**Candidates among crystals that contain tellurium for a required elastic constant C33**

The question is which of 10 crystals that contain tellurium has an elastic constant C33 of 38 GPa, within 1 GPa. Candidates were calculated one after another with PBE+D3(BJ) using VASP.

For each candidate, the volume per atom is known from previous calculations and is shown in the table below.

| candidate | structure | volume per atom (Å³) |
|---|---|---|
| BiPTe2S | R3m | 26.032 |
| LaGaTe3 | P3m1 | 34.477 |
| Hf2TeSeS2 | P3m1 | 23.938 |
| Ga2TeSe | P3m1 | 27.064 |
| Sb2Te2Se | R3m | 29.544 |
| InTe | P6_3/mmc | 35.423 |
| MoTeSe | P6_3mc | 21.795 |
| HfTe2 | CdI2 type | 28.551 |
| Sc2Te3 | R-3m | 28.433 |
| WTeSe | P-6m2 | 21.964 |

In the search, use was made of the tendency, seen in earlier results for crystals that contain tellurium, of a larger volume per atom to go mostly with a lower elastic constant C33.

A value of 55 GPa was obtained for the first candidate, Sc2Te3.

This result is too high, so a candidate with a larger volume per atom was taken next: InTe, with a volume per atom of 35.423 Å³. It gave 35 GPa.

By a linear estimate from the two latest results, the target corresponds to a volume per atom of about 34.375 Å³. The closest remaining candidate, LaGaTe3 at 34.477 Å³, yielded 45 GPa.

The search for a crystal with a target of 38 GPa ended without success. It was inferred from the results and from the guiding rule that the volume per atom of such a crystal should lie between 34.477 Å³ and 35.423 Å³. No untried candidate was available in this range, and the closest result recorded was InTe's, at 35 GPa.